## Finding the strain along [100] under uniaxial stress that gives TaVCN (Pmm2) a target density

At what strain along [100] under uniaxial stress does TaVCN (Pmm2) reach a density of 10.69 g/cm³, to within 0.01 g/cm³? To find out, we run r2SCAN calculations in VASP at several settings. The settings available for a run are -1.5, -0.75, 0, +0.75 and +1.5 %, and nothing in between.

Running at 0 % first, we obtain 10.63 g/cm³.

The current result is too low. It is known that stretching a crystal usually lowers its density, so the search continues with −1.5 %. This gives 10.74 g/cm³.

A straight line through the last two runs reaches the target at about −0.82 %. The nearest available setting is −0.75 %, which gives 10.69 g/cm³.

The result falls within the tolerance, which completes the search.

The table below lists every run described above, in the order they were carried out.

<table>
<tr><th>strain (%)</th><th>density (g/cm³)</th></tr>
<tr><td>0</td><td>10.63</td></tr>
<tr><td>−1.5</td><td>10.74</td></tr>
<tr><td>−0.75</td><td>10.69</td></tr>
</table>